The strain along [010] under uniaxial stress is sought at which the minimum direct gap of Na2TaNbO6 (Amm2) comes to 4.42 eV, within 0.01 eV. The minimum direct gap is calculated with HSE06@PBE in GPAW. Structures: relaxed with PBE before these calculations. The admissible settings are 0, +0.8, +1.6 and +2.4 %, and no others.

First result, at 0 %, is 4.39 eV. The starting setting was at one end of the range, and it fell short. Hence only settings on the opposite side are left, and +1.6 % is tried next, giving 4.46 eV. Estimate (straight line, last two runs): +0.69 %. Available setting closest to it: +0.8 %, with 4.42 eV. This is close enough to the target, and the search ends here after three runs.